At what pressure does AlH3 (R-3c) attain a volume per atom of 7.5 Å³, to within 0.1 Å³? Calculations with PBEsol in Quantum ESPRESSO 7.5 are used to answer this. Within this study, a crystal can be evaluated at 0, 1.5, 3, 4.5 and 6 GPa only.

The search begins at 0 GPa, where the result is 8.0 Å³. The result up to this point is too high. Given that pressure lowers the volume per atom, the setting 1.5 GPa is examined next. It gives 7.7 Å³. Drawing a straight line through the two most recent points, one expects the target at roughly 2.5 GPa. The run at 3 GPa, the nearest available setting, gives 7.5 Å³. This is within the tolerance around the target, and no further runs are needed. The search required three runs in total.